**Selecting from crystals of three elements by volume per atom**

Using MACE-MPA-0 in MACE 0.3.16, candidates from 9 crystals of three elements are calculated one after another until one has a volume per atom of 16.186 Å³, within 0.800 Å³.

Each candidate's mean atomic mass is known beforehand, as listed below.

| candidate | mean atomic mass (u) |
|---|---|
| AlAuSe2 (I-42d) | 95.47 |
| K3MoBr6 (Fm-3m) | 69.27 |
| Re3MoO12 (Im-3m) | 52.91 |
| GaI3O9 (P6_3) | 45.72 |
| TiWSi4 (P4/nmm) | 57.34 |
| NbCr3N4 (P4/mmm) | 38.12 |
| Cd3PbTe4 (Pm-3m) | 131.85 |
| TiMn3O6 (R3) | 30.87 |
| V2AlB2 (Cmmm) | 30.10 |

Earlier results for crystals of three elements show that those with a higher mean atomic mass mostly have a larger volume per atom. This guides the choice here. NbCr3N4 is run first and yields 9.505 Å³. That is too low, so a crystal with a higher mean atomic mass is next: TiWSi4, at 57.34 u. It gives 13.632 Å³. On a straight line through the last two points, the target lies near a mean atomic mass of 69.23 u. K3MoBr6 (69.27 u) is nearest and yields 37.191 Å³. After three runs, the search stops without a result. The results so far and the rule behind the search put the mean atomic mass of the wanted crystal between 57.34 u and 69.27 u. No untried candidate lies in that range. The closest result was TiWSi4, with 13.632 Å³.